The task is to pick out, from 15 crystals of three elements, one that has a mean nearest-neighbour distance of 1.79 Å within 0.04 Å. We calculate the mean nearest-neighbour distance for a single candidate at a time with r2SCAN, run in VASP. The table below gives the mean atomic mass of each candidate, a value we already know before the search begins.

| candidate | structure | mean atomic mass (u) |
|---|---|---|
| Si3SnO8 | P3m1 | 28 |
| NiCuSn8 | C222 | 107 |
| Al8Pt5Ru3 | Pm-3m | 93 |
| B2SbN | R3m | 39 |
| TiTa3C4 | Cmmm | 80 |
| AlIn7As8 | Pmm2 | 89 |
| Na3AuO | Pm-3m | 56 |
| CuIrMo2 | Pmm2 | 112 |
| K2PdC2 | P-3m1 | 42 |
| CuAg5Sn2 | Pmm2 | 105 |
| Zr2CN | P4/mmm | 52 |
| Hg3Te2Se | Imm2 | 156 |
| Si5Sn2C | P-42m | 49 |
| BaTiS3 | P3m1 | 56 |
| Ga5Sb4As | Cm | 91 |

Earlier work on crystals of three elements shows a trend that helps here, since a higher mean atomic mass tends to come with a larger mean nearest-neighbour distance. Following this trend, we can pick the next candidate more sensibly.

We begin with CuIrMo2, whose mean nearest-neighbour distance comes out as 2.69 Å. This is too high, so we next try a crystal with a lower mean atomic mass: Si3SnO8, whose mean atomic mass is 28 u. It gives 1.63 Å. A linear estimate from the last two results gives a mean atomic mass of about 41 u. The closest remaining candidate is K2PdC2, at 42 u. The result is 2.10 Å. From a linear estimate based on the last two results, the target lies at a mean atomic mass of about 33 u. Among those left, B2SbN is nearest (39 u) and gives 1.79 Å. Since this result falls within the tolerance, we have found the crystal that matches 1.79 Å, after four runs.